**Searching over biaxial strain in the (001) plane for a target volume per atom in Cd2SeS (P-4m2)**

The task is to find the biaxial strain in the (001) plane at which Cd2SeS (P-4m2) has a volume per atom of 26.887 Å³. A result within 0.020 Å³ counts. We use PBEsol in VASP. The available settings are 0, +1.5, +3 and +4.5 %. No values in between can be computed here.

First try: 0 %. This gives 26.471 Å³.

Physics tells us that stretching a crystal usually gives it more volume. The value is too low, so we step to +1.5 %. The result is 26.660 Å³.

Fit a straight line to the last two points. The target falls at roughly +3.3 %. So we run at +3 %, the nearest setting. We get 26.797 Å³.

Draw a straight line through the last two runs. It reaches the target at about +4.0 %. The nearest available setting is +4.5 %. It gives 26.887 Å³.

That is within the tolerance, so the search ends.

The runs above are summarised below. Read the table from top to bottom to follow the order of work.

| strain (%) | volume per atom (Å³) |
|---|---|
| 0 | 26.471 |
| 1.5 | 26.660 |
| 3 | 26.797 |
| 4.5 | 26.887 |